**Search for a target density among crystals that contain titanium**

We looked for a density of 4.497 g/cm³, within 0.200 g/cm³, among 12 crystals that contain titanium. One candidate at a time was calculated with AM05 in Quantum ESPRESSO. The table below gives the known mean atomic mass for each candidate.

```
candidate         structure  mean atomic mass (u)
Ti3InC                Pm-3m                  54.1
TiSi                   Pnma                  38.0
Mg2TiO4              spinel                  22.9
TiRh              CsCl type                  75.4
TiC                P6_3/mmc                  29.9
Ba2TiSnO6             Fm-3m                  53.7
TiWSi2Ge2              F222                  72.2
CaTiO3     cubic perovskite                  27.2
Ba2ZrTiO6             Fm-3m                  51.0
TiPdSi         half-Heusler                  60.8
TiPdSi2                Pmmm                  52.6
BaTiSe3                P4mm                  84.4
```

Earlier results for crystals that contain titanium show that those with a higher mean atomic mass mostly have a higher density. This trend guides the choice of candidates.

We started with TiRh, which gave 8.652 g/cm³. Since the value was above the target, we chose a crystal with a lower mean atomic mass. The choice was CaTiO3, at 27.2 u, which gave 3.955 g/cm³. A linear estimate based on the last two results points to a mean atomic mass of about 32.8 u. The next candidate was therefore TiC, at 29.9 u, which gave 4.207 g/cm³. With the result below the target, we turned to TiSi, whose mean atomic mass of 38.0 u is higher. It yielded 4.361 g/cm³. It is therefore the crystal that was looked for. The search required four runs.